**The ionisation energy as a criterion for choosing among films with (0001) faces**

This section searches 14 films with (0001) faces for an ionisation energy of 7.904 eV, with a tolerance of 0.200 eV. The calculations use PBE in SIESTA and proceed candidate by candidate. The structures used here come from an earlier relaxation with PBEsol. The band gap of each candidate has been calculated before. The table that follows reports these results.

| candidate | crystal structure | film | band gap (eV) |
|---|---|---|---|
| Si3N4(0001) | P6_3/m | 7.3 Å | 1.816 |
| MgTi2GeO6(0001) | – | 9 Å, Ge at the surface | 2.480 |
| Lu2S3(0001) | R-3c | 6.0 Å | 1.686 |
| InCu3O2(0001) | R-3m | 13.1 Å | 0.313 |
| Al2O3(0001) | R-3c | 13.0 Å | 5.071 |
| GaInO3(0001) | R-3 | 9.4 Å | 1.986 |
| Y2O3(0001) | R-3c | 7.5 Å | 3.206 |
| Sc2O3(0001) | R-3c | 9.4 Å | 4.144 |
| SiO2(0001) | P3_221 | 9.1 Å | 3.765 |
| Al3InO6(0001) | – | 9 Å, In at the surface | 2.152 |
| Ge(0001) | P6_3/mmc | 6.6 Å, H-capped | 0.859 |
| AlGaO3(0001) | R-3 | 13.3 Å | 3.823 |
| La2O3(0001) | P-3m1 | 6.0 Å | 4.114 |
| GeSn(0001) | R-3m | 7.1 Å, H-capped | 0.280 |

In earlier results for films with (0001) faces, the band gap and the ionisation energy mostly rise together, so a larger band gap points to a higher ionisation energy. This rule informs the choice.

The search starts with InCu3O2(0001). The result is 4.237 eV.

The value lies below the target. A larger band gap is called for, and Sc2O3(0001), at 4.144 eV, gives 8.014 eV.

This lies within the tolerance. This crystal is the one that was sought.